Finding the biaxial strain in the (11-20) plane that gives CoCuSbP (P3m1) the right density

Calculations with r2SCAN in the unnamed code are used to track down the biaxial strain in the (11-20) plane at which the density of CoCuSbP (P3m1) comes to 7.251 g/cm³, allowing a margin of 0.010 g/cm³. Runs are available at -1, 0, +1 and +2 % and at no other settings.

To begin with, a run at 0 % gives 7.319 g/cm³. So far the result is too high. Physics offers a guide here: stretching a crystal usually lowers its density. Following that hint, the next run uses +1 % and yields 7.249 g/cm³. With that, the target of 7.251 g/cm³ is met within the tolerance, and two runs turned out to be enough. To reach exactly 7.251 g/cm³, interpolation between the runs points to about +0.97 %.